### Selection by maximum zone-centre phonon frequency without LO shift among crystals of space group Fm-3m

MACE-MPA-0 calculations in MACE, one candidate at a time, seek a maximum zone-centre phonon frequency without LO shift of 696 cm⁻¹ (within 20 cm⁻¹) among 11 crystals of space group Fm-3m.

Values of mean nearest-neighbour distance for the candidates, taken from earlier calculations:

```
candidate  mean nearest-neighbour distance (Å)
La2CoSnO6                                 2.17
Mg7Ta                                     3.10
TaZn2AlO6                                 2.04
NaTlCl3                                   2.91
Sr2NbPbO6                                 2.24
Sr2OsGeO6                                 2.10
SrIrPb2O6                                 2.19
TaAlPb2O6                                 2.13
Ba2TaFeO6                                 2.20
Mg7Mn                                     3.12
LaYAl2O6                                  2.04
```

Earlier results for crystals of space group Fm-3m show that a larger mean nearest-neighbour distance mostly goes with a lower maximum zone-centre phonon frequency without LO shift. This guides the choice among the candidates.

For La2CoSnO6, the first candidate, the maximum zone-centre phonon frequency without LO shift is 727 cm⁻¹. Too high. Next is Sr2NbPbO6, whose mean nearest-neighbour distance is larger at 2.24 Å, giving 691 cm⁻¹. With the result inside the tolerance of the target, this crystal is the one sought. The search took two runs.